### Screening crystals of space group Cm for a specified minimum direct gap

Among 11 crystals of space group Cm, we seek a minimum direct gap of 1.5 eV, within 0.1 eV. Each trial is one LDA calculation in CP2K. From earlier calculations, the candidates have the following values of mean nearest-neighbour distance.

\begin{tabular}{lr}
\hline
candidate & mean nearest-neighbour distance (Å) \\
\hline
In2SiGeO7 & 1.744 \\
Al2In2BAs5 & 2.326 \\
Sn2SeS3 & 2.579 \\
Al2GaBAs4 & 2.256 \\
VInN2Cl2 & 2.043 \\
MoTeS & 2.485 \\
GaIn4BP6 & 2.313 \\
Ga5BP6 & 2.175 \\
GaInAsP & 2.419 \\
In3Se2S & 2.568 \\
Sc2GaBiO6 & 2.026 \\
\hline
\end{tabular}

Earlier results for crystals of space group Cm show that a larger mean nearest-neighbour distance mostly goes with a smaller minimum direct gap. This guides the choice. We start with GaIn4BP6: 0.4 eV. To bring the value up, we choose a smaller mean nearest-neighbour distance. Sc2GaBiO6 has 2.026 Å and gives 2.3 eV. A linear estimate places the target at about 2.147 Å in mean nearest-neighbour distance. Of the remaining crystals, Ga5BP6 (2.175 Å) is nearest. Result: 1.5 eV. This crystal meets the tolerance and ends the search.